We have 16 crystals of three elements and want the one whose formation energy is −2.2191 eV/atom, give or take 0.1000 eV/atom. Each candidate is calculated separately with SevenNet-0 in SevenNet 0.13.0.

The mean nearest-neighbour distance of every candidate is available from previous calculations, listed below.

| candidate | structure | mean nearest-neighbour distance (Å) |
|---|---|---|
| Si3SnO8 | P2/m | 1.832 |
| CaMgO2 | Fd-3m | 2.250 |
| CaRh2O4 | spinel | 2.107 |
| Si3SnO8 | P3 | 1.648 |
| Si4GeC3 | P-43m | 1.988 |
| CdPb3S4 | Pmmm | 2.879 |
| Hg3Se2S | I-4m2 | 2.663 |
| Si2N2O | Cmc2_1 | 1.678 |
| NaAuCl2 | P4/mmm | 2.648 |
| Co7PtSi4 | Pmm2 | 2.318 |
| SrTiO3 | P6_3/mmc | 2.098 |
| MnAl2Ni | P4/mmm | 2.518 |
| CoNiIr | P3m1 | 2.490 |
| SnSO5 | Pnma | 1.607 |
| Ca2PbO4 | Pbam | 2.252 |
| Zn2CuO3 | P6_3mc | 1.987 |

What helps in picking candidates is that, for crystals of three elements, earlier results mostly pair a larger mean nearest-neighbour distance with a higher formation energy.

First up is CdPb3S4, with a formation energy of −0.5195 eV/atom.

We are above the target, so I chose CaMgO2, which has a smaller mean nearest-neighbour distance (2.250 Å). The calculation gives −2.7739 eV/atom.

Drawing a straight line through the last two points, the target sits near a mean nearest-neighbour distance of 2.405 Å. The closest remaining crystal is CoNiIr, at 2.490 Å, which gives 0.0908 eV/atom.

A linear estimate from the last two results suggests a mean nearest-neighbour distance of about 2.296 Å. Among those left, Co7PtSi4 is closest with 2.318 Å. Its result is −0.4282 eV/atom.

That is too high, so the next candidate should have a smaller mean nearest-neighbour distance: Ca2PbO4, with 2.252 Å. It gives −2.1893 eV/atom.

So this crystal is the one, found after five runs.